Among 9 crystals of space group Pm, one was sought whose effective hole mass came to 0.43 mₑ, to within 0.02 mₑ. The candidates were calculated one by one with PBEsol, using Quantum ESPRESSO 7.5.

Earlier calculations had already given the minimum direct gap for every candidate. These values are collected below.

\begin{tabular}{lr}
\hline
candidate & minimum direct gap (eV) \\
\hline
Al2GaBN4 & 3.65 \\
AlIn3P4 & 1.10 \\
YSc2AlN4 & 2.01 \\
Ga3AlN4 & 2.38 \\
Mg2ZnCdSe4 & 1.32 \\
Al3InP4 & 1.65 \\
Al3InAs4 & 1.12 \\
ZrMoO5 & 1.13 \\
Al3InN4 & 2.06 \\
\hline
\end{tabular}

In choosing among the candidates, use was made of earlier results for crystals of space group Pm: those with a larger minimum direct gap had mostly shown a larger effective hole mass. The first crystal calculated was Al3InN4. Its effective hole mass came out at 0.69 mₑ. Since the result was too high, the search moved to Mg2ZnCdSe4, a crystal with a smaller minimum direct gap of 1.32 eV. Its value was 0.29 mₑ. By a linear estimate through the last two results, the target lay at a minimum direct gap of about 1.58 eV. Of those not yet calculated, Al3InP4, at 1.65 eV, came closest. It gave 0.37 mₑ. A straight line through the two most recent results met the target at a minimum direct gap of about 1.90 eV. Since YSc2AlN4 came nearest with 2.01 eV, it was taken next and gave 0.52 mₑ. The search concluded after four runs without identifying the crystal. The interval from 1.65 eV to 2.01 eV was where its minimum direct gap should have fallen, as judged from the results and the rule that had directed the search. None of the untried candidates had a value in that range. The closest value recorded was 0.37 mₑ, belonging to Al3InP4.